## The density across crystals that contain oxygen and a match to the target

To find which of 11 crystals that contain oxygen has a density within 0.2 g/cm³ of 5.0 g/cm³, I calculated the candidates in turn with PBE, using VASP 6.6.1. Here are the candidates with their mean atomic mass, which I had beforehand:

| candidate | structure | mean atomic mass (u) |
|---|---|---|
| Sr2TiO4 | I4/mmm | 41.01 |
| RuPbSO2 | P4/mmm | 74.47 |
| MgCd2O3 | P3m1 | 49.52 |
| NbVO4 | P-4m2 | 34.64 |
| Y2MnCrO6 | P-6m2 | 38.07 |
| Tl6SbAsO6 | Cm | 108.50 |
| CsScHf2O6 | Amm2 | 63.08 |
| ZrNbPb2O6 | P4/mmm | 69.45 |
| PdPb2O3 | Immm | 94.80 |
| ZrSiO4 | P2 | 30.55 |
| CaSc2ZrO6 | R32 | 31.72 |

From what we already know about crystals that contain oxygen, a higher density usually comes with a higher mean atomic mass. That guided the next pick.

1. I began with MgCd2O3 and found a density of 5.3 g/cm³.
2. The result exceeded the target, and a candidate with a lower mean atomic mass was chosen, Sr2TiO4 at 41.01 u. This gave 4.9 g/cm³.

So this one fits, and I did not need to look further.